**Bulk modulus among crystals that contain titanium**

Problem: find one of 9 crystals that contain titanium with a bulk modulus of 86.1 GPa, allowing 5.0 GPa. Calculations use PET-MAD-S 1.6 in UPET 0.3.1, one candidate at a time. The volume per atom of each candidate is known from earlier calculations and is listed below.

```json
[
  {"candidate": "TiNb5N6", "structure": "P-6m2", "volume per atom (Å³)": 10.5},
  {"candidate": "Ti2NbN3", "structure": "P-3m1", "volume per atom (Å³)": 9.9},
  {"candidate": "TiNbRu2", "structure": "P4/mmm", "volume per atom (Å³)": 15.4},
  {"candidate": "Ti3Al2Mo3C4", "structure": "P-3m1", "volume per atom (Å³)": 12.4},
  {"candidate": "Zr2TiIn", "structure": "P4/mmm", "volume per atom (Å³)": 21.4},
  {"candidate": "Ti3V3Al2C4", "structure": "P-3m1", "volume per atom (Å³)": 11.7},
  {"candidate": "TiTaAl4", "structure": "Amm2", "volume per atom (Å³)": 15.7},
  {"candidate": "TiTaSi2", "structure": "Pmm2", "volume per atom (Å³)": 15.2},
  {"candidate": "TiCu4Ru", "structure": "F-43m", "volume per atom (Å³)": 12.4}
]
```

In earlier results for crystals that contain titanium, crystals with a larger volume per atom mostly have a lower bulk modulus. This rule, which applies to crystals that contain titanium, directs the search.

Start with TiNbRu2. The result is 168.8 GPa. The result exceeds the target. We therefore choose Zr2TiIn, whose volume per atom is larger (21.4 Å³), and obtain 86.9 GPa. Since this agrees with the target 86.1 GPa, the crystal sought has been found.